This section follows a search for the strain along [001] under uniaxial stress at which the effective electron mass of Mn3O4 (Fdd2) equals 1.50 mₑ within 0.01 mₑ, using PBEsol in VASP. Runs exist for -2.4, -1.6, -0.8 and 0 % and for no other settings, so the question has to be answered on this grid.

We start at 0 % and obtain 1.53 mₑ.

Since the first run, made at the end of the range, gave a value that was too high, every setting that could lower it lies on the same side. We take -0.8 % next and find 1.50 mₑ.

Since this lies within the tolerance, no further runs are needed. In total the search took two runs.